## Biaxial strain in the (10-10) plane needed to reach a target band gap in Al2O3 (R-3c)

At which biaxial strain in the (10-10) plane does the band gap of Al2O3 (R-3c) reach 6.14 eV, within 0.02 eV? This is answered here by calculations with PBE in SIESTA 5.4.2. The crystal structures were relaxed beforehand with PBEsol, a different method from the one used for the values here. Keep in mind that runs exist only for 0, +0.5, +1 and +1.5 %, so the answer must be one of these settings.

At +0.5 %, the starting point, the result is 6.02 eV. The value falls short of the target, but from one run the direction cannot be known. A second run at +1.5 % gives 5.77 eV. A linear estimate from the last two results puts the target near +0.02 %. We run the closest available setting, 0 %, and obtain 6.13 eV. This meets the target within the tolerance, and the search stops after three runs.